# Selection from crystals that contain silver by Young's modulus

The aim is to find, among 15 crystals that contain silver, one with a Young's modulus of 163.2 GPa, within 6.0 GPa. Candidates are calculated one by one with PBE in VASP 6.6.1. Earlier calculations give the volume per atom of each candidate:

```
candidate           volume per atom (Å³)
Al2CuAg (Pmm2)                     15.36
AgBr (rock salt)                   24.88
Zn2AgAu (Heusler)                  16.10
KAgGeF6 (F-43m)                    17.46
Rb3K3Ag2O2 (P-4m2)                 33.98
Co2Ag (CdI2 type)                  13.32
AlAgTe2 (P-3m1)                    25.39
Ag4Br3Cl (Pm-3m)                   24.21
ZnAg3 (Cu3Au type)                 17.08
K4AgAuSb2 (C2/m)                   35.01
AgIrRu2 (Pmmm)                     14.93
NaAg3Cl4 (P-43m)                   28.31
Ag2Hg (P6/mmm)                     19.68
CsKGaAgF6 (F-43m)                  17.23
NaAgCl2 (R-3m)                     22.59
```

Earlier results for crystals that contain silver show that those with a larger volume per atom mostly have a lower Young's modulus. This guides the choice.

Run 1 is Al2CuAg. Its Young's modulus is 93.5 GPa. The result falls short of the target. Next is a crystal with a smaller volume per atom, Co2Ag (13.32 Å³), which gives 165.0 GPa. This crystal meets the criterion, so no further candidates are checked.